Runs with LDA in SIESTA 5.4.2 are used to find the biaxial strain in the (010) plane at which W3C (Pnma) reaches a mean nearest-neighbour distance of 2.1423 Å. A deviation of up to 0.0010 Å is accepted. We can run at -2.4, -1.6, -0.8 and 0 %. No other settings are possible.

We start at 0 %. The result is 2.1594 Å. So far the result is too high. Since stretching a crystal usually moves its atoms apart, the next run uses -0.8 %. The result is 2.1505 Å. Drawing a straight line through the last two results gives about -1.54 %. The nearest setting we can use is -1.6 %. There the value is 2.1423 Å. This is close enough to the target of 2.1423 Å. The search is complete.